Finding the biaxial strain in the (001) plane that gives ZrHf2TiO8 (C2/m) its desired volume per atom

Calculations with PBEsol, performed in VASP 6.6.1, are used to locate the biaxial strain in the (001) plane at which ZrHf2TiO8 (C2/m) has a volume per atom of 12.00 Å³, within 0.01 Å³. Calculations are available only at the following settings: 0, +0.5, +1 and +1.5 %.

An initial run is made at 0 %, and it gives 11.92 Å³.

It is well established that stretching a crystal usually gives it more volume. As the current result was too low, the setting +0.5 % was the sensible next choice, and it returned 11.96 Å³.

A straight line through the previous two results meets the target at approximately +1.00 %. Running at the nearest available setting, +1 %, gives 12.00 Å³.

With this result inside the tolerance, the search is complete after three runs.